### Selecting crystals that contain palladium by their Fermi velocity

The aim was to find which of 11 crystals that contain palladium has a Fermi velocity of 6.2 ×10⁵ m/s, within 0.2 ×10⁵ m/s. Candidates were calculated one after another using PBE in Quantum ESPRESSO.

Earlier calculations provide the volume per atom for every candidate. These values are given in the following table.

| candidate | structure | volume per atom (Å³) |
|---|---|---|
| PdPtBiSb | P3m1 | 22.361 |
| Co2Pd | I4/mmm | 12.511 |
| AuPd2Bi | Heusler | 18.688 |
| InCoAgPd | P3m1 | 16.630 |
| NiPdSiGe | Pmm2 | 13.997 |
| PdIrSi2 | Pmm2 | 14.070 |
| InAgAuPd | P3m1 | 18.569 |
| InCuPd | P3m1 | 16.219 |
| NiPd | C2/m | 13.259 |
| MnCoPd2 | Pmmm | 14.129 |
| MnPd | CsCl type | 15.214 |

For crystals that contain palladium, earlier results indicate that the Fermi velocity is mostly higher where the volume per atom is larger. The choice of candidates follows this trend. We started with PdIrSi2, which gave 5.4 ×10⁵ m/s. The last result fell short of the target. We therefore moved to a larger volume per atom and calculated MnPd (15.214 Å³), obtaining 6.3 ×10⁵ m/s. It is therefore the crystal that was looked for. The search required two runs.